### Search over share of Ge replaced by Si for a target mean nearest-neighbour distance in Pt2Ge (P-62m)

The question was at which share of Ge replaced by Si the mean nearest-neighbour distance of Pt2Ge (P-62m) reaches 2.444 Å, within 0.004 Å. We answered it with SevenNet-0 calculations in SevenNet. Runs were only possible at 0, 33.3, 66.7 and 100 %.

We started at 66.7 %, which gave 2.470 Å.

Because the value was too high and one run gave no direction, we made a second run at 0 %. It came out at 2.526 Å.

The last two runs, joined by a straight line, pointed to about 98 %. The next run was at 100 %, the nearest available setting, and gave 2.444 Å.

That result met the target of 2.444 Å, and no further runs were made.